This memo describes a search among 11 crystals of space group I-4 for a crystal whose volume per atom is 24.193 Å³, within 0.800 Å³. Each candidate is calculated in turn with r2SCAN in GPAW 26.7.0. The following table gives the mean atomic mass of every candidate. These values are known beforehand.

| candidate | mean atomic mass (u) |
|---|---|
| SiGeSn2O8 | 38.8 |
| ZnAgAuGeTe4 | 119.2 |
| Al2CdS4 | 42.1 |
| ZnCu2PbS4 | 66.0 |
| MgCu2GeTe4 | 91.8 |
| In2HgSe4 | 106.6 |
| HfZnCu2S4 | 62.4 |
| AlCuHg2Se4 | 100.9 |
| NaLaZrHfO6 | 52.8 |
| Hg2GeSnP4 | 89.6 |
| HfTiV4H8 | 31.3 |

In earlier results for crystals of space group I-4, the mean atomic mass and the volume per atom mostly rise together, so that a higher mean atomic mass tends to mean a larger volume per atom. The candidates are picked with this in mind.

The first candidate is In2HgSe4, and its volume per atom comes out at 29.364 Å³. The result is above the target. We therefore move to a crystal with a lower mean atomic mass, namely Hg2GeSnP4 (89.6 u), which gives 24.035 Å³. With this result, the search for a crystal near 24.193 Å³ is complete.